# Searching over the share of Mo replaced by Ta for a target formation energy in WMo3N4 (P-6m2)

Using VASP with rMS-RPBEl, we search for the share of Mo replaced by Ta at which the formation energy of WMo3N4 (P-6m2) equals -0.0492 eV/atom within 0.0300 eV/atom. Calculations are possible at 0, 33.3, 66.7 and 100 %, but not at any setting in between.

The first run, at 66.7 %, gives -0.4964 eV/atom.

This is too low. With only one run it is not clear which way to go, so a second run is made at 33.3 %. It gives -0.2884 eV/atom.

Not far enough yet, so the next run goes further, to 0 %. The result is -0.0669 eV/atom.

The target of -0.0492 eV/atom is met within the tolerance, and the search ends here.

The table below lists every run described above, in the order in which they were carried out.

| share replaced (%) | formation energy (eV/atom) |
|---|---|
| 66.7 | -0.4964 |
| 33.3 | -0.2884 |
| 0 | -0.0669 |